Among 10 crystals that contain copper, we look for a minimum direct gap of 1.8 eV, within 0.1 eV, and run PBEsol in GPAW 26.7.0 on one candidate at a time. We take the crystal structures as relaxed with PBE and do not relax them again.

The known mean atomic mass of all candidates appears in the table below.

| candidate | structure | mean atomic mass (u) |
|---|---|---|
| Cu2HgSiS4 | I-4 | 60.50 |
| Li2TiCu2S4 | I-42m | 35.23 |
| GaCu2BS4 | I-4 | 41.98 |
| NaSc2CuO4 | C2/m | 30.06 |
| CuAgBr2 | P3m1 | 82.81 |
| AlGaCu2O4 | C2/m | 35.97 |
| Li2Cu2SnS4 | I-42m | 43.10 |
| KZrCuS3 | Cmcm | 48.34 |
| Cu2O | Pn-3m | 47.70 |
| NbCuWO6 | R3 | 48.48 |

Earlier work on crystals that contain copper shows the minimum direct gap mostly falling as the mean atomic mass rises, so candidates with a higher mean atomic mass are expected to have a smaller minimum direct gap. Cu2HgSiS4 comes first and gives 0.5 eV. Too low. The next candidate, AlGaCu2O4 (C2/m), has a lower mean atomic mass (35.97 u) and yields 1.4 eV. Since the value lies below the target, we choose a lower mean atomic mass and calculate NaSc2CuO4 (30.06 u), which gives 2.9 eV. A linear estimate from the last two results suggests a mean atomic mass of about 34.39 u. Among those left, Li2TiCu2S4 is nearest, at 35.23 u. Its result is 1.5 eV. The screening stops at this point. For the target of 1.8 eV, the results so far and the guiding rule call for a mean atomic mass between 30.06 u and 35.23 u. None of the candidates still untried lies in that interval. Of the crystals computed, Li2TiCu2S4 comes closest, with 1.5 eV.